Finding a crystal with a given mean nearest-neighbour distance among crystals of space group R32

We search 13 crystals of space group R32 for a crystal whose mean nearest-neighbour distance is 1.83 Å to within 0.03 Å. Each candidate is calculated separately with PBEsol, using VASP.

Each candidate is listed with its mean atomic mass, which is known beforehand.

| candidate | mean atomic mass (u) |
|---|---|
| TaNb5C6 | 59.80 |
| CaHfAl2O6 | 36.85 |
| KBe2BBr2O3 | 30.64 |
| W5Mo3 | 150.88 |
| SrZr3O6 | 45.73 |
| HfZnO3 | 58.37 |
| YAl2GaO6 | 30.86 |
| TaAl5 | 52.64 |
| LaLuAl2O6 | 46.38 |
| ZnSiO3 | 28.29 |
| CrAlWN3 | 50.81 |
| KLiNb2S6 | 42.42 |
| LiAgSb2O6 | 45.43 |

Among crystals of space group R32, a higher mean atomic mass has mostly gone with a larger mean nearest-neighbour distance in earlier results. This guides which candidate to try next. Starting with HfZnO3, we obtain 2.02 Å. Because the last result is too high, the next choice is CaHfAl2O6, a crystal with a lower mean atomic mass (36.85 u). It gives 1.93 Å. This is too high, so we move to a crystal with a lower mean atomic mass: KBe2BBr2O3, with 30.64 u. It gives 1.83 Å. This crystal therefore meets the target of 1.83 Å, and the search is complete.